# Target density of Zn2GaCuSe4 (R3m) via control of biaxial strain in the (0001) plane

The question is at which biaxial strain in the (0001) plane the density of Zn2GaCuSe4 (R3m) equals 5.156 g/cm³, to within 0.010 g/cm³. It is answered by r2SCAN calculations carried out in VASP. Runs are available only at the following settings: -1, 0, +1 and +2 %.

Starting at 0 %, the result is 5.302 g/cm³.

Because stretching a crystal usually lowers its density, and the value obtained so far is too high, the search moves to +2 %. This run gives 5.160 g/cm³.

This meets the target within the tolerance, which concludes the search.